### Finding the biaxial strain in the (001) plane at which Rh (fcc) reaches a target c-axis Drude plasma energy

Here the biaxial strain in the (001) plane is varied until the c-axis Drude plasma energy of Rh (fcc) comes to 10.465 eV, allowing 0.020 eV either way. Each run is a PBEsol calculation in SIESTA. Runs can be set up at -1.5, -0.75, +0.75 and +1.5 %, but not at any setting other than these.

A first run at +0.75 % comes out at 10.180 eV.
Too low so far. To see which way the value moves, a second run at +1.5 % is needed, and it gives 10.080 eV.
From a straight line through the two most recent results, the target should be at about −1.39 %. The run at −1.5 %, as close as possible to that, gives 10.460 eV.
That counts as a match for the target, and the search is finished after three runs.